## Locating a target density for HfVCN (R3m) by varying the strain along [1-100] under uniaxial stress

We seek the strain along [1-100] under uniaxial stress at which HfVCN (R3m) attains a density of 10.15 g/cm³, within 0.01 g/cm³, using PET-MAD-S 1.6 calculations in UPET. Calculations are, however, available only at -1.5, -0.75, 0, +0.75 and +1.5 %, so the answer must be drawn from these settings alone.

We begin at +1.5 %, which gives 10.11 g/cm³. Because stretching a crystal usually lowers its density, a value that is too low indicates which side of the range to explore. The next run, at 0 %, yields 10.19 g/cm³. Drawing a straight line through the two most recent results, one expects the target at roughly +0.75 %. At +0.75 %, the nearest available setting, the value is 10.15 g/cm³. As this is within the tolerance of the target, the search is complete, having required three runs in all.

All the runs discussed in this section are collected below, in order of execution.

| strain (%) | density (g/cm³) |
|---|---|
| 1.5 | 10.11 |
| 0 | 10.19 |
| 0.75 | 10.15 |